# Search over biaxial strain in the (001) plane for a given in-plane stress in CoNi2PtSi4 (P2_1/m)

PBE calculations in CP2K are used to find at which biaxial strain in the (001) plane the in-plane stress of CoNi2PtSi4 (P2_1/m) equals -2.779 GPa, within 0.500 GPa. Calculations can be carried out only at the following settings: -1.6, -0.8, +0.8 and +1.6 %.

A first run at +0.8 % yields 2.384 GPa. Physically, more stretching needs more tensile stress. The value so far being too high, the next run uses -0.8 % and produces -2.548 GPa. The search is complete, since this value is within the tolerance.